The question here is which pressure brings the lattice parameter a of ReB2 (P6_3/mmc) to 2.894 Å, within 0.001 Å. I ran LAK in VASP 6.6.1 to find it. The available runs cover 0, 2, 4 and 8 GPa and nothing in between.

The run at 2 GPa comes out at 2.911 Å. At this point the value was too high, and it is known that pressure usually shortens the lattice parameters. Following that, I tried 4 GPa, which gave 2.905 Å.

A linear estimate gives about 7.7 GPa. The nearest available setting is 8 GPa, and there the value is 2.893 Å. This result meets the target within the tolerance, and three runs were enough.